# Matching a target volume per atom within crystals of space group P6/mmm

Target: a volume per atom of 28.85 Å³, within 1.00 Å³, among 10 crystals of space group P6/mmm. Candidates are computed in turn with PBE in VASP 6.6.1. Below, the mean atomic mass of each candidate, known in advance.

```
candidate	mean atomic mass (u)
Al4B3P	21
NdAg3Sb2	119
Cd4Se	106
Zr3SiF2	57
Al3Ag5	78
Sc2GaS	48
Cd2CuB2	62
Ca2Ru2Bi3	130
Sr3Ti2O3	51
ZnBe4Se	30
```

The choice is guided by earlier results for crystals of space group P6/mmm: a higher mean atomic mass has mostly come with a larger volume per atom. Starting with Ca2Ru2Bi3, the calculated volume per atom is 49.60 Å³. To come down, the next choice is Al3Ag5, whose mean atomic mass of 78 u is lower. It gives 22.54 Å³. Since the result falls short of the target, the next candidate is chosen with a higher mean atomic mass. This is Cd4Se, with a mean atomic mass of 106 u, and its calculation yields 28.78 Å³. The result meets the target of 28.85 Å³, which ends the search with this crystal.